The question here is at which biaxial strain in the (010) plane the in-plane stress of NbBiTe4 (Imma) reaches 0.185 GPa, within 0.040 GPa. We answer it with optB88-vdW calculations in CP2K. The list of possible settings is short: -1, -0.5, +0.5 and +1 %. Nothing outside that list can be run.

The first run is at +1 %, and it gives 0.417 GPa. The value so far is too high. We know that more stretching needs more tensile stress, so the next setting should be on the side this points to. That is −0.5 %, and it gives −0.202 GPa. The linear estimate from the last two runs is about +0.44 %. We take +0.5 %, the nearest setting we have, which gives 0.208 GPa. That is within the tolerance, and the search stops after three runs.